# Biaxial strain in the (001) plane needed for a chosen density in InAg (C2/m)

This search finds the biaxial strain in the (001) plane for which the density of InAg (C2/m) equals 8.605 g/cm³ within 0.020 g/cm³. Calculations: r2SCAN, VASP. Calculations exist for -1.5, 0, +1.5 and +3 % and for no other settings.

The first run, at -1.5 %, gives 8.906 g/cm³. So far the result is too high. We know that stretching a crystal usually lowers its density. This points to +1.5 %, which gives 8.601 g/cm³. The result meets the tolerance. We stop here.